**Looking through crystals that contain oxygen for a crystal with a given volume per atom**

We search 10 crystals that contain oxygen for one with a volume per atom of 9.204 Å³ to within 0.200 Å³, running PET-OMat-S calculations in UPET 0.3.1 one candidate at a time.

The table below gives the known mean atomic mass of each candidate.

```
candidate   structure  mean atomic mass (u)
NbFePb2O6      P4/mmm                  65.9
Li4Fe3CoO8       R-3m                  23.9
Al11InO17    P6_3/mmc                  23.6
MgMnO2            R3m                  27.8
HfTiO4             Pc                  48.4
LaMgTlMoO6      F-43m                  56.0
PbSb2O6          R-3m                  60.7
MgSnO2             Pm                  43.8
Ca2SnPbO6        I4/m                  50.2
SiGe3O8            P2                  31.2
```

For crystals that contain oxygen, earlier results suggest a simple guide: a higher mean atomic mass usually comes with a larger volume per atom.

We start with HfTiO4, whose volume per atom comes out as 11.026 Å³.

Since the result is above the target, we pick a crystal with a lower mean atomic mass, namely SiGe3O8 (31.2 u). It gives 9.110 Å³.

That lies close enough to 9.204 Å³, so this is the crystal the search was meant to find.